The question addressed is at which share of Co replaced by Cu the distance to the site's neighbours of TaAlCo2 (P4/mmm) comes to 2.7123 Å, within 0.0020 Å. It is answered with PET-OMat-S calculations in UPET. The available settings are limited to 0, 6.25, 12.5 and 25 %.

The first run, at 6.25 %, gives 2.6970 Å.

This is too low, and one run does not show which way to go, so a second run is made at 0 %. It gives 2.6776 Å.

A straight-line estimate through the last two points gives about 11.2 %. The nearest available setting is 12.5 %, and it yields 2.7027 Å.

The direction of the last step was correct, though not sufficient. At 25 %, further along, 2.7130 Å is obtained.

The tolerance is met, and the search is concluded after four runs.